At which strain along [1-100] under uniaxial stress would the transverse strain of AlGa2In2As5 (R3m) come to 0.31 %, within 0.05 %? We answered this with PET-MAD-S 1.6 runs in UPET 0.3.1. Only the settings -2, -1, +1 and +2 % were accessible to the calculations.

At +1 %, the first result was -0.23 %. The result so far was too low. It is known that a crystal that is stretched in one direction usually shrinks across it, so -2 % was chosen next and gave 0.54 %. A linear estimate from the last two runs put the target near -1.1 %, so we ran at -1 %, the closest setting available. It gave 0.28 %. This met the target of 0.31 % within the tolerance after three runs in total.